## Adjustment of share of Si replaced by Ge to reach the required mean nearest-neighbour distance of W2MoSi6 (C222)

At which share of Si replaced by Ge does the mean nearest-neighbour distance of W2MoSi6 (C222) come to 2.5752 Å, within 0.0050 Å? PBE calculations in CP2K 2026.2 were used to find out. The available runs covered 0, 33.3, 50, 83.3 and 100 %, and nothing in between or beyond.

The search started at 50 %, which gave 2.6236 Å.

This was too high. With only one run, the direction was not yet known, so a second run was made at 100 %. It gave 2.6735 Å.

By linear estimate from the two latest runs, the target lay near 2 %. The next run used 0 % and gave 2.5718 Å.

The tolerance was met, and the search ended here.